At what biaxial strain in the (001) plane does the volume per atom of Mg3MnO4 (Pm-3m) reach 9.787 Å³, within 0.020 Å³? Calculations with PBEsol in VASP are used to answer this. Only the settings -2, -1, 0, +1 and +2 % may be used for the runs.

A first run at 0 % gives 9.679 Å³. The last value was too low, and stretching a crystal usually gives it more volume. Accordingly, +2 % is tried next and yields 9.915 Å³.

Linear estimation from the last two runs suggests +0.9 %. Taking the nearest available setting, +1 %, one obtains 9.795 Å³. The result meets the target within the tolerance, and the search stops here, after three runs.